Search over shear strain between [001] and [110] for the target band gap of CdS (zinc blende)

Target: a band gap of 2.09 eV for CdS (zinc blende), tolerance 0.01 eV. Variable: shear strain between [001] and [110]. Calculations: HSE06 in VASP. Structural relaxation was done separately, with r2SCAN, prior to these calculations. The set of permitted settings is 0, +2.25, +4.5 and +6.75 %. Runs outside this set are not possible.

The search starts at +4.5 %, which gives 2.03 eV. The result is below the target. A second run at 0 % is needed to see which way to go, and it gives 2.13 eV. By a linear estimate, the target lies at about +1.8 %. Running at the nearest available setting, +2.25 %, gives 2.09 eV. This satisfies the tolerance, so no further runs are needed. Total: three runs.